### Picking, from crystals of space group C2, a crystal with a chosen band gap

Among 8 crystals of space group C2, we search for one with a band gap of 1.0 eV within 0.1 eV, calculating each candidate separately with PBEsol in GPAW.

Earlier calculations give the following values of mean nearest-neighbour distance for the candidates.

| candidate | mean nearest-neighbour distance (Å) |
|---|---|
| HfTiSi3Ge | 2.60 |
| Sc2Cu2SeS3 | 2.34 |
| AuAsP2O7 | 1.65 |
| Al3Ga3In2As8 | 2.48 |
| Ga2In3As5 | 2.52 |
| Cd4GeSn3As8 | 2.57 |
| Te8S | 2.77 |
| Sn2Pb3Te3SeS | 3.01 |

Here we rely on earlier results for crystals of space group C2, in which a larger mean nearest-neighbour distance mostly goes together with a smaller band gap.

To start, we take Sn2Pb3Te3SeS, which gives 0.0 eV.

Too low, then. Next is Al3Ga3In2As8, whose mean nearest-neighbour distance of 2.48 Å is smaller, and it yields 0.5 eV.

As the value falls short of the target, the next candidate should have a smaller mean nearest-neighbour distance. This is Sc2Cu2SeS3, at 2.34 Å, which gives 1.1 eV.

Since this crystal meets the target, the search is complete after three runs.